**How the density of Al2O3 (R-3) responds to strain along [0001] under uniaxial stress**

This search looks for the strain along [0001] under uniaxial stress that brings the density of Al2O3 (R-3) to 3.79 g/cm³. A deviation of up to 0.01 g/cm³ is accepted. All runs use PBEsol in VASP 6.6.1. Only the settings -1, 0, +1 and +2 % were available for the runs.

The first run, at +2 %, gives 3.71 g/cm³. The value obtained so far is too low. Since stretching a crystal usually lowers its density, the search moves to 0 %. This run gives 3.76 g/cm³. Fitting a straight line to the last two runs points to about -1.2 %. We take -1 % as the nearest option. The result is 3.79 g/cm³. The result is within the tolerance. No further runs are needed.